Among 10 crystals of four elements, we look for one whose mean nearest-neighbour distance is 2.5468 Å, to within 0.0500 Å. Each candidate is calculated in turn with LDA, using CP2K. The following table lists the known mean atomic mass of every candidate.

```
candidate,structure,mean atomic mass (u)
BiAs3Te5Se,Cm,115
CsRbSnI6,P4_2/mmc,122
Al4P2TeSe,Fmm2,47
SnPbSeS,P4/mmm,109
CuTe2C2N2,C2/m,53
Ag2HgSnSe4,I-42m,106
ScGa2B3As6,P3m1,56
ZnSnTeSe,Pm,98
Sc2AlB3N6,P3m1,19
CoNiSi2Sb2,R3m,70
```

Earlier results for crystals of four elements show that those with a higher mean atomic mass mostly have a larger mean nearest-neighbour distance. This guides the choice of the next candidate.

The first candidate is ScGa2B3As6, whose mean nearest-neighbour distance comes out as 2.2311 Å. Since the value is too low, the next candidate is CoNiSi2Sb2, with a higher mean atomic mass of 70 u. Its result is 2.4198 Å. To bring the value up, we move to a higher mean atomic mass and take ZnSnTeSe, at 98 u. The calculation gives 2.5400 Å. This is the crystal we sought: ZnSnTeSe, with 2.5400 Å, found after three runs.